Here the question is which of 11 crystals of space group P4/mmm reaches a bulk modulus of 55.5 GPa within 5.0 GPa, answered by calculating one candidate at a time with vdW-DF-cx in SIESTA 5.4.2.

From earlier calculations, the volume per atom is already known for every candidate. These values are collected below.

\begin{tabular}{lr}
\hline
candidate & volume per atom (Å³) \\
\hline
TiPbSO2 & 15.24 \\
In2SbAs & 25.90 \\
Na2BrF & 21.46 \\
YPbPS & 24.12 \\
Li2SnPb & 21.42 \\
TiPbSeO2 & 16.38 \\
Al2TeS & 21.82 \\
Sc2AlGaN4 & 10.36 \\
VGa & 13.77 \\
ZrTiGe2 & 18.86 \\
Ca2SeS & 24.27 \\
\hline
\end{tabular}

Earlier results for crystals of space group P4/mmm show that those with a larger volume per atom mostly have a lower bulk modulus. This trend guided the choice of candidates.

1. Calculation starts with Sc2AlGaN4, which gives 207.1 GPa.
2. The value lies above the target. The search therefore moves to YPbPS, whose volume per atom of 24.12 Å³ is larger, and obtains 76.2 GPa.
3. Too high. A crystal with a larger volume per atom is chosen, In2SbAs (25.90 Å³), and gives 59.5 GPa.

This crystal is therefore the one sought, and the search ends here.